The task is to find, among 11 point defects in crystals that contain sulfur, a crystal with a change in volume per atom of 0.61 %, give or take 0.05 %. Calculations with PET-OMat-S+D3(BJ), carried out in UPET, are made for one candidate after another. Each candidate's distance to the site's neighbours is available from earlier calculations, and the table that follows sets these values side by side.

| candidate | crystal structure | defect | mean distance to neighbours (Å) |
|---|---|---|---|
| Al2SeS | P3m1 | Br-doped, cell of 48 atoms | 2.6242 |
| WSeS | P-6m2 | 25% Cl | 2.5849 |
| CuInS2 | I-42d | Pb-doped, cell of 32 atoms | 2.7803 |
| Mo2TeSe2S | P3m1 | I-doped, +1.5% biaxial strain in the (0001) plane, cell of 24 atoms | 2.7354 |
| CuSbS2 | Pnma | Ti-doped, cell of 32 atoms | 2.3606 |
| ZnGa2S4 | I-4 | Co-doped, cell of 35 atoms | 2.2356 |
| HfSnS4 | Imma | P-doped, cell of 24 atoms | 2.6185 |
| ZnCd3S4 | P-43m | Li-doped, cell of 32 atoms | 2.3866 |
| W4SeS7 | Cm | Cl-doped, cell of 24 atoms | 2.4902 |
| WMo3Se5S3 | P3m1 | Cl-doped, cell of 36 atoms | 2.5261 |
| HfSeS | Cm | 11.1% N | 2.0505 |

Among point defects in crystals that contain sulfur, a larger distance to the site's neighbours has mostly gone together with a larger change in volume per atom in earlier results, and the search uses this to decide which candidate to try.

For the first candidate, P-doped HfSnS4, the change in volume per atom is found to be 0.49 %.

That result is too low, so a crystal with a larger distance to the site's neighbours comes next: Br-doped Al2SeS, whose distance to the site's neighbours is 2.6242 Å. It gives 0.60 %.

Br-doped Al2SeS meets the target with 0.60 %, after two runs in all.